Band gap of ZrO2 (I4_1/amd) as a function of strain along [001] under uniaxial stress

The aim of this series of runs is to find the strain along [001] under uniaxial stress at which the band gap of ZrO2 (I4_1/amd) reaches 3.89 eV, within 0.01 eV. Each run is an LDA calculation in Quantum ESPRESSO 7.5. The geometries come from an earlier relaxation with PBEsol and were kept as they were for the present calculations. Because runs are possible only at -1, -0.5, 0, +0.5 and +1 %, any setting outside this list lies beyond what the data set can address.

A first calculation at 0 % returns 3.86 eV. This is too low, and a single run does not show which way to move, so a second run is made at -1 %, which gives 3.81 eV.

From a straight line through the previous two points, the target should lie at about +0.60 %. The run at +0.5 %, the closest setting available, returns 3.89 eV. That result lies close enough to the target of 3.89 eV, and no further runs were needed.

Each run mentioned in this section appears in the table below, arranged in the order of execution.

| strain (%) | band gap (eV) |
|---|---|
| 0 | 3.86 |
| -1 | 3.81 |
| 0.5 | 3.89 |